## Search for a target estimated Vickers hardness among crystals that contain aluminium

Out of 12 crystals that contain aluminium, I wanted one whose estimated Vickers hardness came to 6.17 GPa within 0.20 GPa. I ran PET-MAD-S 1.6 calculations in UPET, one candidate after another.

Values of formation energy for all candidates were available from earlier calculations, as follows:

| candidate | structure | formation energy (eV/atom) |
|---|---|---|
| Al3PN2 | P3m1 | -1.0291 |
| Al3AsP2 | C222_1 | -0.6917 |
| Al2In8Sb3AsP6 | Pm | -0.3072 |
| AlGa3Sb2As2 | Amm2 | -0.3341 |
| Al4SbP3 | P-43m | -0.5463 |
| AlInSbP | Cm | -0.3340 |
| AlInB2P4 | R3m | -0.1490 |
| AlInSbP | Pmm2 | -0.3223 |
| AlIn2AsN2 | Imm2 | -0.3867 |
| Al2GaAs2P | I-4m2 | -0.5906 |
| Al5GaAs3P3 | Cm | -0.6359 |
| Al2AsP | R3m | -0.6671 |

For crystals that contain aluminium, a higher formation energy had mostly gone with a lower estimated Vickers hardness in earlier results. I chose candidates with that in mind.

First I calculated AlGa3Sb2As2. Its estimated Vickers hardness was 5.21 GPa.

The result was below the target, so the next candidate needed a lower formation energy. I chose Al4SbP3 (-0.5463 eV/atom), which gave 6.15 GPa.

That was within the tolerance of the target, so this crystal was the one I was looking for.